### Target minimum direct gap of HfS2 (CdI2 type) reached through the number of layers

For HfS2 (CdI2 type), the number of layers giving a minimum direct gap of 3.147 eV (within 0.020 eV) is determined by a series of HSE06@PBE runs in GPAW. Prior to these calculations, the structures had been relaxed with PBE+D3(BJ). No settings other than 1, 2, 3 and 5 layers were considered in the runs.

The search is started at 5 layers, which gives 2.848 eV.
Since the value at the extreme setting was already too low, the search is limited to the settings on one side. 3 layers is tried next and gives 2.934 eV.
The setting is moved on in the same direction to 2 layers, as the last step was too short. The result is 3.041 eV.
The last step went the right way but not far enough, so 1 layer, further on, is tried next. It gives 3.159 eV.
This result lies within the tolerance, so no further runs are made.